# Finding the pressure that gives CaSe (rock salt) a chosen minimum direct gap

For CaSe (rock salt), which pressure gives a minimum direct gap of 4.47 eV? Within 0.01 eV is close enough. Calculations with G0W0@PBE in ABINIT will tell. Structural relaxation was done first, with PBEsol, not with the method used for the values here. Runs are only possible at 0, 1, 2 and 4 GPa.

A first calculation at 2 GPa gives 4.57 eV. That is too high. A second point is needed to see the trend. At 0 GPa the value is 4.65 eV.

A straight line through the last two runs reaches the target at about 4.5 GPa. The nearest setting available is 4 GPa. It gives 4.47 eV. At 4 GPa the result, 4.47 eV, is on target. We stop here, after three runs.